## Finding the strain along [100] under uniaxial stress that gives TiO2 (Pnma) the wanted band gap

The task is to find out at which strain along [100] under uniaxial stress the band gap of TiO2 (Pnma) equals 3.07 eV, within 0.02 eV, using calculations with PBEsol in GPAW 26.7.0. We can only run the calculations at the following settings: 0, +0.5, +1 and +1.5 %. Values in between are not available.

The calculation at 0 % comes first and gives 3.12 eV.
Here is what we know so far: the first run used the end of the range, and its value is too high. The remaining settings all lie on one side of it. Trying +0.5 % next, we get 3.04 eV.
Neither 0 % nor +0.5 % gets within the tolerance, even though the target of 3.07 eV lies between their results and no setting lies between them. We take +0.5 % as the closest, with 3.04 eV. For a rough idea, a straight line between the two results meets the target at about +0.31 %.